### Adjusting thickness of a film with (001) faces to reach a target band gap in Mg2ZnO3 (Immm)

For Mg2ZnO3 (Immm), the thickness of a film with (001) faces is sought at which the band gap equals 1.36 eV to within 0.04 eV. The calculations employ PBEsol and were run in Quantum ESPRESSO. Runs are possible at 4.5, 9, 13.5 and 17.9 Å and at no other settings.

The initial run was made at 4.5 Å and produced 0.44 eV.

The starting setting was the most extreme one available. Its value fell short of the target. Settings on the far side do not exist, so the search moved the other way. With 9 Å, the value is 1.38 eV.

The result is within the tolerance, so no further runs are required.